## Selecting from films that contain bismuth by work function

In this example we search 9 films that contain bismuth for a work function of 4.172 eV, allowing 0.040 eV, and we calculate the work function of one candidate at a time with PBEsol in VASP. Earlier calculations provide the mean nearest-neighbour distance for each of the candidates, and we collect these values in the table that follows.

```
candidate,crystal structure,film,mean nearest-neighbour distance (Å)
AuSnBi(11-20),P3m1,10.5 Å,2.82
Na3Bi(110),Fm-3m,8.1 Å,3.16
Cu2SnBi(11-20),P-6m2,8.5 Å,2.60
YBi(001),rock salt,12.5 Å,3.08
SrHfBiSb(11-20),R3m,6.4 Å,2.97
Mg2Bi(010),Amm2,7.1 Å,3.05
InNi2AuBi(11-20),P3m1,8.7 Å,2.59
IrBi2(010),P2_1/c,10.2 Å,2.67
NiBi(10-10),NiAs type,7.1 Å,2.57
```

For films that contain bismuth, earlier results suggest that the mean nearest-neighbour distance and the work function tend to move in opposite directions: a larger mean nearest-neighbour distance mostly comes with a smaller work function. This helps us choose among the candidates.

We start with InNi2AuBi(11-20), whose work function comes out as 4.485 eV. Since the result is too high, AuSnBi(11-20) comes next. Its mean nearest-neighbour distance of 2.82 Å is larger. The calculation gives 4.167 eV. The calculation for AuSnBi(11-20) gives 4.167 eV, which meets the target, so the search ends after two runs.